The aim here is to find the strain along [110] under uniaxial stress at which LaGdB12 (Fm-3m) has a volume per atom of 10.16 Å³, within 0.01 Å³. The volume per atom was calculated with MACE-MPA-0 in MACE. Runs could be performed only at -1, 0, +1 and +2 %.

We started at 0 %, which gives 10.20 Å³. At this point the value is too high. It is known that stretching a crystal usually gives it more volume. Following this, we chose -1 %, which gives 10.16 Å³. The result falls within the tolerance, which completes the search after two runs.